### Searching crystals of space group R-3m for a given band gap

Which of the 10 crystals of space group R-3m has a band gap of 5.107 eV, give or take 0.200 eV? I checked one candidate at a time with HSE06@PBE calculations in GPAW 26.7.0. The crystal structures were relaxed with LDA before these calculations. Below is the mean atomic mass of each candidate, which was known beforehand.

<table>
<tr><th>candidate</th><th>mean atomic mass (u)</th></tr>
<tr><td>LiGaO2</td><td>27</td></tr>
<tr><td>Rb2CdSe2O6</td><td>49</td></tr>
<tr><td>SrCaO2</td><td>40</td></tr>
<tr><td>SrCaS2</td><td>48</td></tr>
<tr><td>SnPbTe2</td><td>145</td></tr>
<tr><td>Pb2TeSe</td><td>155</td></tr>
<tr><td>Rb2Sn2O3</td><td>65</td></tr>
<tr><td>Cs2LiLuCl6</td><td>66</td></tr>
<tr><td>Na2CdSe2O6</td><td>37</td></tr>
<tr><td>NaICl2</td><td>55</td></tr>
</table>

For crystals of space group R-3m, previous results suggest that the mean atomic mass and the band gap mostly move in opposite directions. Candidates with a higher mean atomic mass should therefore have a smaller band gap, and I chose on that basis.

I started with Rb2Sn2O3, which gave 1.478 eV. To bring the value up, I chose LiGaO2, with a lower mean atomic mass of 27 u, and it gave 6.180 eV. The last two results, joined by a straight line, point to a mean atomic mass of about 36 u. Among those left, Na2CdSe2O6 is closest with 37 u. Its result was 5.400 eV. A linear estimate from the last two results gives a mean atomic mass of about 41 u. The nearest candidate still left was SrCaO2 (40 u), which gave 5.179 eV. That matches the target of 5.107 eV, so the search among the crystals ended here after four runs.